A minimum direct gap of 1.69 eV, within 0.20 eV, is the target for a search among 15 crystals of two elements. The calculations use PBE in GPAW 26.7.0 with local orbitals, one candidate after another.

The mean atomic mass of the candidates, known in advance, is listed below.

| candidate | structure | mean atomic mass (u) |
|---|---|---|
| PbSe | rock salt | 143 |
| In2Se3 | Imm2 | 93 |
| SiC | P3m1 | 20 |
| BaS2 | Cmmm | 67 |
| SiO2 | fluorite | 20 |
| TiO2 | rutile | 27 |
| Ag2O3 | Fdd2 | 53 |
| SiC | zinc blende | 20 |
| FeS2 | Pnnm | 40 |
| SiO2 | Cm | 20 |
| HfS2 | P4_2/nmc | 81 |
| GeO2 | P4_12_12 | 35 |
| HfO2 | fluorite | 70 |
| BeTe | wurtzite | 68 |
| Zn3P2 | Ia-3 | 52 |

The search is guided by a trend seen in earlier results for crystals of two elements: where the mean atomic mass is higher, the minimum direct gap is mostly smaller. The calculation for FeS2 comes first and yields 1.19 eV. Since the value lies below the target, TiO2 is chosen next for its lower mean atomic mass of 27 u. It yields 1.74 eV. This is the crystal that was looked for, and the search stops here.